**Biaxial strain in the (001) plane as a control on the density of ScN (rock salt)**

This section traces a search for the biaxial strain in the (001) plane at which the density of ScN (rock salt) equals 4.248 g/cm³, within 0.007 g/cm³, based on PBEsol calculations performed in the unnamed plane-wave code. Calculations are available only at the following settings: 0, +0.75, +1.5 and +2.25 %.

Starting at +1.5 %, the result is 4.299 g/cm³.

The current value is too high, and the physics offers a clear guide here: stretching a crystal usually lowers its density. Following this, the search turns to +2.25 %, where the value is 4.251 g/cm³.

That result is close enough to the target, so no further runs are needed. In total the search took two runs.